At which biaxial strain in the (001) plane does the volume per atom of Ga7InAs7P (Cm) reach 23.59 Å³, within 0.04 Å³? This is determined here through MACE-MPA-0+D3(BJ) calculations in MACE. The admissible settings are limited to 0, +1, +2 and +3 %.

The first run, at 0 %, gives 23.30 Å³.

At this stage the result is too low. It is known that stretching a crystal usually gives it more volume. The search therefore moves to +1 %, where the value is 23.56 Å³. This meets the target within the tolerance. The search concludes after two runs.